## On the biaxial strain in its plane required for a prescribed electron affinity of WTe2 (single layer)

This study seeks the biaxial strain in its plane that brings the electron affinity of WTe2 (single layer) to 3.87 eV, within 0.01 eV, by means of optB86b-vdW calculations with VASP. The available runs are restricted to settings of -1, -0.5, 0, +0.5 and +1 %.

The first run, at -1 %, gives 3.60 eV.

A result that is too low at the outermost setting leaves only one direction open. The subsequent run therefore used 0 %, for which the value was 3.73 eV.

A linear estimate from the last two runs gives about +1.08 %. The nearest setting that can be used is +1 %, yielding 3.87 eV.

This value lies within the tolerance, and the search therefore ends after three runs.